The question is which of 12 crystals of space group R3m has an effective hole mass of 0.790 mₑ, within 0.040 mₑ. We calculate the effective hole mass for one candidate at a time, with mBJ in VASP 6.6.1. The calculations used structures that had first been relaxed with r2SCAN.

Earlier calculations already give the band gap for every candidate. These values are collected in the following table.

| candidate | band gap (eV) |
|---|---|
| InAlSb2 | 1.00 |
| CsKGe2I6 | 1.28 |
| KGeI3 | 1.29 |
| RbGeI3 | 1.14 |
| CdZnS2 | 2.85 |
| CdHgS2 | 1.37 |
| Na3SbSeS3 | 2.65 |
| InCdAsS | 1.20 |
| Zn2BeS3 | 4.29 |
| Al2PN | 0.39 |
| CsIO3 | 3.96 |
| Al2Ga2Sb3As | 0.96 |

Earlier results for crystals of space group R3m show that those with a larger band gap mostly have a larger effective hole mass. This guides the choice of the next candidate.

1. We start with InAlSb2 and obtain an effective hole mass of 0.153 mₑ.
2. We are below the target and go to a larger band gap: the calculation for CdZnS2, with a band gap of 2.85 eV, yields 0.604 mₑ.
3. From a linear estimate through the two most recent results, the target should lie at a band gap of about 3.61 eV. The next candidate is CsIO3, with 3.96 eV, and it gives 1.201 mₑ.

The search ends here without a match. The results so far and the rule that guided the search indicate that the wanted crystal should have a band gap between 2.85 eV and 3.96 eV, but none of the untried candidates falls in that range. The closest result came from CdZnS2, with 0.604 mₑ. In all, three runs were made.